Finding the pressure at which PbSb2O6 (P-31m) reaches a given density

The question is at which pressure the density of PbSb2O6 (P-31m) reaches 6.830 g/cm³, within 0.020 g/cm³. I answered it with revPBE calculations in GPAW. We can only run the calculations at 0, 1.5, 3, 4.5 and 6 GPa.

At 0 GPa, the first run gives 6.499 g/cm³. The value so far is too low. Since pressure raises the density, the next run was 3 GPa, which gave 6.734 g/cm³. A linear estimate through the last two runs gives about 4.2 GPa. 4.5 GPa is the nearest setting there, with 6.841 g/cm³. The result is within the tolerance. The search is finished after three runs.